# On the strain along [010] under uniaxial stress required for a chosen volume per atom in Si2Ge3PbN8 (Pm)

This study identifies, by calculation, the strain along [010] under uniaxial stress required for the volume per atom of Si2Ge3PbN8 (Pm) to equal 12.35 Å³ within 0.01 Å³. All runs use PET-MAD-S 1.6 as implemented in UPET 0.3.1. Runs are available exclusively at -3.6, -2.4, -1.2 and 0 %, and no intermediate settings were examined.

At 0 %, the first run returns 12.45 Å³.

The present value is too high. Because stretching a crystal usually gives it more volume, the appropriate next setting is −2.4 %, and this yields 12.26 Å³.

A linear estimate based on the last two runs places the target near −1.3 %. The closest setting available is −1.2 %, which yields 12.35 Å³.

As this matches 12.35 Å³ within the tolerance, the procedure is complete after three runs.